**Determination of the pressure yielding a specified change in volume per atom for AgCl (rock salt)**

A change in volume per atom of -7.5 %, within 0.4 %, was sought for AgCl (rock salt) by varying the pressure. All runs were performed with PBE in Quantum ESPRESSO. The settings available for the runs are limited to 2, 4, 6 and 8 GPa.

The calculation at 6 GPa, the first of the series, gave -10.2 %. As the value was too low and the direction of change was not yet known, a second run was made at 4 GPa. It gave -7.4 %.

With this, the target was reached to within the tolerance after two runs in total. Exactly -7.5 % would be obtained at about 4.07 GPa, according to interpolation between the runs.